Effect of biaxial strain in the (0001) plane on the band gap of AlGa2N3 (P3m1)

This section determines, by PBEsol calculations in VASP, the biaxial strain in the (0001) plane for which the band gap of AlGa2N3 (P3m1) is 2.17 eV, within 0.03 eV. The admissible settings for a run are limited to 0, +1.5, +3 and +4.5 %.

The first run, at +4.5 %, gives 1.61 eV. The value from the first run was too low, and that run already used an extreme setting. So the search can only go one way. +3 % comes next and gives 1.88 eV. A linear estimate from the last two runs places the target near +1.4 %. The closest available setting is +1.5 %, which gives 2.15 eV. This satisfies the tolerance. In total the search comprised three runs.

The following table gives all runs in order of execution.

| strain (%) | band gap (eV) |
|---|---|
| 4.5 | 1.61 |
| 3 | 1.88 |
| 1.5 | 2.15 |